Task: find, among 11 crystals of space group P6_3/mmc, a crystal whose Young's modulus is 139 GPa (tolerance 6 GPa). Method: SevenNet-l3i5, program: SevenNet, one candidate per run. Previous calculations provide the volume per atom of all candidates. They are collected in the following table.

```
candidate  volume per atom (Å³)
Ga2Cd4O7                  14.34
GaInO3                    11.99
Li3Ag                     16.99
TiCuSb                    16.88
NiIrGe                    13.11
SiGe3C2                   13.23
Ni3Pd                     12.11
GaWN2                     10.66
CuInS2                    23.82
AlInSe3                   25.07
NaLiS2                    19.52
```

Earlier results for crystals of space group P6_3/mmc show that those with a larger volume per atom mostly have a lower Young's modulus. This guides the choice of the next candidate.

NaLiS2 is calculated first and gives 13 GPa. Since the value is below the target, we move to a smaller volume per atom and take GaWN2, whose volume per atom is 10.66 Å³. The result is 169 GPa. A line through the last two points meets the target at a volume per atom of about 12.36 Å³. Ni3Pd, with 12.11 Å³, lies closest and yields 136 GPa. This crystal meets the target 139 GPa within the tolerance, so it is the one sought. The search ends after three runs.